Which of 10 crystals that contain arsenic has an effective electron mass of 0.43 mₑ, within 0.07 mₑ? To answer this, the effective electron mass was calculated for one candidate at a time with GLLB-SC in GPAW. All crystal structures were relaxed beforehand with r2SCAN.

The band gap of each candidate, known from earlier calculations, is listed in the following table.

```
candidate	band gap (eV)
ScAlGaInAs4 (Pm)	1.2
B2SbAs (R3m)	1.0
Li2AsPS6 (Cm)	2.8
Tl3AsSe2S (Cm)	1.7
Ta2SbAsO8 (P1)	4.0
As2Se3 (Pnma)	1.1
SrCa2As2 (P-3m1)	3.2
Ga8Sb2As3P3 (Pm)	0.5
SrMg2AsP (P3m1)	2.8
AlAs (zinc blende)	2.5
```

Among crystals that contain arsenic, a larger band gap has mostly gone with a larger effective electron mass in earlier results, and the choice of candidates follows this trend.

1. To begin, As2Se3 is taken, giving an effective electron mass of 0.20 mₑ.
2. Since the value falls short, a candidate with a larger band gap comes next. That is ScAlGaInAs4 (1.2 eV), which gives 0.10 mₑ.
3. With ScAlGaInAs4, the result departs from the target instead of approaching it, so the band gap cannot be the only factor. Since the value is below the target, the next choice is Tl3AsSe2S, whose band gap is larger at 1.7 eV. The result is 0.40 mₑ.

The search thus ends with this crystal, which meets the target within the tolerance.